The task is to find, among 9 crystals that contain zirconium, a crystal whose effective hole mass is 0.79 mₑ to within 0.02 mₑ. Each candidate is calculated in turn with r2SCAN+D3(BJ), using VASP.

The table below lists the band gap of every candidate, taken from earlier calculations.

| candidate | band gap (eV) |
|---|---|
| Zr2Hf3Se7S3 (P3m1) | 0.56 |
| ZrS2 (CdI2 type) | 1.17 |
| ZrHfSe4 (C2/m) | 0.68 |
| ZrSn2SeS5 (P3m1) | 1.00 |
| ZrHfSn2S8 (Pm) | 1.30 |
| ZrHf2SeS5 (P3m1) | 0.82 |
| ZrHfSe2S2 (Cm) | 0.94 |
| ZrHfSe4 (P2/c) | 0.69 |
| ZrSn3S8 (P-3m1) | 0.94 |

The choice of candidates is guided by earlier results for crystals that contain zirconium, in which a larger band gap mostly comes with a larger effective hole mass. The calculation for ZrSn3S8, our first candidate, yields 0.62 mₑ. The result lies below the target. Following the rule of thumb, we pick a crystal whose band gap is larger, namely ZrSn2SeS5 (1.00 eV), and obtain 0.61 mₑ. Against our expectation, the result for ZrSn2SeS5 moved away from the target, a reminder that the band gap is only a rough guide. The search continues. Since we are below the target, the next candidate should have a larger band gap. We choose ZrS2, whose band gap is 1.17 eV, and get 0.79 mₑ. ZrS2 meets the target of 0.79 mₑ with 0.79 mₑ, after three runs.